We have 14 crystals of space group Pm and want one whose transverse speed of sound is 3.158 km/s, give or take 0.100 km/s. The transverse speed of sound is calculated with UPET at the PET-MAD-S 1.6 level, one crystal at a time.

The table below lists the volume per atom of each candidate, taken from earlier calculations.

| candidate | volume per atom (Å³) |
|---|---|
| TiTaVWC2 | 12.44 |
| Cd2Hg2TeSeS2 | 28.92 |
| YSc3Al2N6 | 11.56 |
| AlGaIn2N4 | 13.15 |
| Si4GeSnN8 | 11.70 |
| Si4GePbN8 | 11.91 |
| Al5InSbAs5 | 24.82 |
| ZrTi3Si3Ge | 15.86 |
| GaAl3N4 | 10.66 |
| Ti3VSi4 | 14.30 |
| ScAlIn2N4 | 13.88 |
| Ta2W2Si5Ge3 | 14.46 |
| Zr3HfSi2Ge2 | 18.04 |
| SiC3N4 | 7.42 |

A helpful pattern from earlier results on crystals of space group Pm is that a larger volume per atom usually comes with a lower transverse speed of sound. We follow it when choosing. We begin with AlGaIn2N4, which gives a transverse speed of sound of 3.615 km/s. That is too high, so we pick a crystal with a larger volume per atom: Ta2W2Si5Ge3, whose volume per atom is 14.46 Å³. It gives 3.697 km/s. For Ta2W2Si5Ge3, the result moved away from the target, not towards it. The volume per atom clearly does not tell the whole story, so the search goes on. Since the value is too high, we look for a larger volume per atom. ZrTi3Si3Ge has 15.86 Å³, and its result is 4.014 km/s. With ZrTi3Si3Ge, we have moved away from the target despite the rule of thumb. The volume per atom alone does not decide the result, and we carry on searching. We are above the target, so we go to Zr3HfSi2Ge2, whose volume per atom is larger at 18.04 Å³. This gives 3.204 km/s. The result is near enough to 3.158 km/s, and this crystal is the one we wanted.